**Tuning the band gap of SnO2 (rutile) by uniaxial strain along y**

Using the unnamed code with r2SCAN, we searched for the uniaxial strain along y that brought the band gap of SnO2 (rutile) to 1.46 eV, within a tolerance of 0.01 eV. Only the settings -0.26, 0, +3.37 and +3.6 % were available for the calculations.

A first calculation was performed at -0.26 % and yielded 1.79 eV.

With the first result too high at an end of the available range, all remaining candidates lay on a single side. +3.37 % was tried next and gave 1.46 eV. This value fell within the tolerance, so the search was concluded after two runs.